# Finding the biaxial strain in the (0001) plane that gives TiPt6Si2 (P-6) the right density

Calculations with rSCAN in VASP 6.6.1 are used to track down the biaxial strain in the (0001) plane at which the density of TiPt6Si2 (P-6) comes to 15.74 g/cm³, allowing a margin of 0.01 g/cm³. Runs are available at -3, -2, -1 and 0 % and at no other settings.

A first calculation at 0 % yields 15.68 g/cm³. So far the result is too low. Physics offers a guide here: stretching a crystal usually lowers its density. Following that hint, the next run uses -2 % and yields 15.79 g/cm³. A straight line through the last two runs reaches the target at about -1.1 %. The nearest available setting is -1 %, which gives 15.74 g/cm³. This result is close enough to the target of 15.74 g/cm³, and the search stops.